MoO3 (P2_1/m): setting the minimum direct gap by adjusting the strain along [010] under uniaxial stress

The question was at which strain along [010] under uniaxial stress the minimum direct gap of MoO3 (P2_1/m) reaches 2.74 eV, to within 0.01 eV. I've tried to answer it with rVV10 calculations in the unnamed plane-wave code. We can run at -0.8, 0, +0.8 and +1.6 %, but not at anything in between or beyond those.

I started at 0 %, which gave 2.70 eV. Since the result is below the target and one run says nothing about the direction, I ran a second calculation at +0.8 %, which came to 2.64 eV.

Fitting a straight line to the last two runs points to about −0.53 %. The run at −0.8 %, as close to that as the settings allow, gave 2.74 eV. That falls within the tolerance, so no further runs were needed.